At which biaxial strain in the (001) plane does the band gap of HfTi3O8 (Pm) come to 3.62 eV, give or take 0.02 eV? We answer this with SCAN runs in VASP 6.6.1. Structures come from an earlier relaxation with PBEsol. The available settings are limited to -2, -1, 0, +1 and +2 %, and the answer must be sought among these.

We started at 0 % and got 3.40 eV. Below target. A second run at +2 % should show the direction. It gives 3.15 eV. Drawing a straight line through the last two points puts the target near −1.8 %. So next is −2 %: 3.62 eV. That is within the tolerance, so the search stops here after three runs.

Below is the full list of runs described above, kept in run order.

```
strain (%),band gap (eV)
0,3.40
2,3.15
-2,3.62
```